## Which biaxial strain in the (0001) plane gives ZnInNiSb (P3m1) the wanted volume per atom

At which biaxial strain in the (0001) plane does ZnInNiSb (P3m1) have a volume per atom of 19.170 Å³, within 0.020 Å³? The calculations below, done with PBEsol in CP2K, answer this. We can only run the calculations at 0, +0.5, +1 and +1.5 %.

At +1.5 %, the first run gives 19.586 Å³. The value so far is too high. Since stretching a crystal usually gives it more volume, the next run was +0.5 %, which gave 19.313 Å³. Drawing a straight line through the last two results puts the target near -0.02 %. I ran the nearest setting, 0 %, and got 19.179 Å³. That is close enough to 19.170 Å³, so no further runs are needed.